At which pressure does the lattice parameter c of Ba2TaBiO6 (P4/mmm) hit 8.65 Å, within 0.01 Å? We find out by running PBE calculations in SIESTA. Keep in mind that the calculations can only be done at 0, 2.5, 5 and 7.5 GPa.

Our first run is at 0 GPa. It comes out at 8.72 Å.

So far the result is too high. We know that pressure usually shortens the lattice parameters, so that points to 2.5 GPa as the next setting. It gives 8.65 Å.

That result is within the tolerance, which wraps up the search after two runs.